The minimum direct gap of PbTiO3 (P4mm) as a function of biaxial strain in the (001) plane, with a search for a target value

The question is which biaxial strain in the (001) plane brings the minimum direct gap of PbTiO3 (P4mm) to 1.82 eV within 0.02 eV. I calculate this with optB88-vdW in SIESTA 5.4.2. I can give results for 0, +0.8, +1.6 and +2.4 % only, since these are the settings at which runs are possible.

I start at +1.6 %, which gives 1.91 eV.

That is too high, and from one run I cannot tell which way to go, so I make a second run at 0 %. It gives 2.21 eV.

From a straight line through the last two points, the target should lie at about +2.08 %. The closest setting I can use is +2.4 %, and it gives 1.82 eV.

It meets the target of 1.82 eV within the tolerance, so I made no further runs.